**Searching among films that contain lead for a crystal with a set work function**

Using PBEsol in VASP 6.6.1, I calculate the work function of 13 films that contain lead one at a time until one reaches 2.354 eV within 0.060 eV. The table gives the mean nearest-neighbour distance of each candidate, taken from earlier calculations.

\begin{tabular}{lrrr}
\hline
candidate & crystal structure & film & mean nearest-neighbour distance (Å) \\
\hline
Pb4Te2SeS(010) & C2/m & 6.6 Å & 2.941 \\
Ir3Ge2Pb(001) & – & 9 Å, Pb at the surface & 2.495 \\
PdPb2(101) & I4/mcm & 4.4 Å & 2.785 \\
RhPb2(101) & I4/mcm & 6.6 Å & 2.744 \\
SrPb(010) & Cmcm & 6.1 Å & 3.291 \\
PbO2(001) & rutile & 8.5 Å & 2.110 \\
Zr3PbSb2(001) & – & 8 Å, Pb at the surface & 2.906 \\
ZnPbPN(11-20) & P3m1 & 5.7 Å & 2.105 \\
Pb5Te2S3(11-20) & R-3m & 6.5 Å & 2.854 \\
RuPbO4(100) & P-42\_1m & 7.1 Å & 1.908 \\
InPb(010) & C2/m & 13.7 Å & 3.251 \\
In2PbTe3(110) & – & 13 Å, Pb at the surface & 3.019 \\
Pb5TeSe2S2(11-20) & R-3m & 6.5 Å & 2.827 \\
\hline
\end{tabular}

In earlier results for films that contain lead, the work function mostly went down when the mean nearest-neighbour distance went up. This guides the search.

The first candidate is In2PbTe3(110), with a work function of 4.050 eV. Above the target. A crystal with a larger mean nearest-neighbour distance comes next, SrPb(010) with 3.291 Å, giving 2.318 eV. The result lies within the tolerance, so this crystal is the one sought.